## Tuning the density of NiPdPt2Ge4 (Pm) through the strain along [001] under uniaxial stress

We want the strain along [001] under uniaxial stress at which NiPdPt2Ge4 (Pm) has a density of 11.476 g/cm³, give or take 0.008 g/cm³. To find it we run PBEsol calculations with VASP. We're limited here, because the only settings available for a run are -4.5, -3, -1.5 and 0 %.

Beginning at 0 %, the result is 11.420 g/cm³. What we have so far is too low. Physics helps here: stretching a crystal usually lowers its density. Following that, the next setting is -1.5 %, and it gives 11.474 g/cm³. This lands close enough to 11.476 g/cm³, so we are done after two runs.